This section searches 13 point defects in crystals that contain zinc for a gap between filled and empty levels of 1.184 eV, within 0.100 eV. Each candidate is calculated in turn with HSE06 in the unnamed code. Earlier calculations give the distance to the site's neighbours for every candidate. They are listed below.

```
candidate     crystal structure                      defect  mean distance to neighbours (Å)
Cu2ZnSnSe4                  I-4  Te-doped, cell of 32 atoms                            2.714
ZnCuAgSnTe4                 I-4  Ti-doped, cell of 32 atoms                            2.630
Zn3N2                      Ia-3   P-doped, cell of 40 atoms                            2.374
La2Zn2SbAsO2               P4mm  In-doped, cell of 32 atoms                            2.922
Cu2ZnSnS4                 I-42m  Ru-doped, cell of 32 atoms                            2.396
TiZnO3                      R-3  Cd-doped, cell of 40 atoms                            2.258
ZnGeSb2                   I-42d  Al-doped, cell of 32 atoms                            2.688
ZnAlPS                      R3m   B-doped, cell of 64 atoms                            2.027
ZnHgSn2Sb4                  I-4  Al-doped, cell of 32 atoms                            2.690
Mg2Zn2HgSe5               I-4m2   I-doped, cell of 50 atoms                            2.935
ZnCu2SiTe4                I-42m   S-doped, cell of 32 atoms                            2.346
Sr2ZnBiP                 P2_1/m  Sb-doped, cell of 30 atoms                            2.673
Zn2PN3                   Cmc2_1  Sb-doped, cell of 36 atoms                            2.306
```

Within point defects in crystals that contain zinc, the gap between filled and empty levels is mostly smaller where the distance to the site's neighbours is larger. This rule from earlier results directs the search. Ti-doped ZnCuAgSnTe4 is calculated first. It gives 0.835 eV. This result is too low. A crystal with a smaller distance to the site's neighbours is therefore next. This is Ru-doped Cu2ZnSnS4, with a distance to the site's neighbours of 2.396 Å. It gives 0.790 eV. Ru-doped Cu2ZnSnS4 does not follow the rule of thumb. Its result lies further from the target. Clearly the distance to the site's neighbours is not the whole story, and the search continues. Being below the target, this calls for a smaller distance to the site's neighbours. The next candidate is therefore Sb-doped Zn2PN3, whose distance to the site's neighbours of 2.306 Å leads to 2.489 eV. A linear estimate gives about 2.375 Å for the distance to the site's neighbours. Among the remaining crystals, P-doped Zn3N2 at 2.374 Å is nearest. It gives 0.831 eV. A straight line through the last two results puts the target at a distance to the site's neighbours of about 2.360 Å. Among the remaining candidates, S-doped ZnCu2SiTe4 comes nearest, at 2.346 Å. It gives 1.118 eV. This value is close enough to the target. No further crystal is checked.